To find the biaxial strain in the (0001) plane at which GaAlN2 (R3m) has a volume per atom of 10.699 Å³ (within 0.030 Å³), I ran a series of LDA calculations with CP2K. The calculations can only be done at 0, +1, +2 and +3 %, not at values in between.

The first run, at +1 %, gives 10.871 Å³.

Because stretching a crystal usually gives it more volume, a result that is too high points toward 0 %. Running that setting gives 10.699 Å³.

That meets the target within the tolerance, so we can stop here.